### Finding the strain along [0001] under uniaxial stress at which AlGaIn2O6 (P-6m2) reaches a given band gap

We want to find the strain along [0001] under uniaxial stress that brings the band gap of AlGaIn2O6 (P-6m2) to 1.74 eV, with a tolerance of 0.01 eV, using optB88-vdW calculations in SIESTA 5.4.2. Before these calculations, the structures were relaxed with PBEsol, a different method. Runs are available only at 0, +0.8, +1.6 and +2.4 %, and no intermediate settings may be used.

The first run, at +1.6 %, gives 1.77 eV.

That lies too high, but with only one result we cannot yet tell which way to move. A second run at +0.8 % gives 1.80 eV.

From a linear estimate through the last two runs, the target should lie near +2.40 %. The closest setting on offer is +2.4 %, which gives 1.74 eV.

This is within the tolerance of the target, so the search ends here.

The following table brings the runs together in the order in which they were made, so the steps of the exercise can be followed at a glance.

```
strain (%)  band gap (eV)
1.6                  1.77
0.8                  1.80
2.4                  1.74
```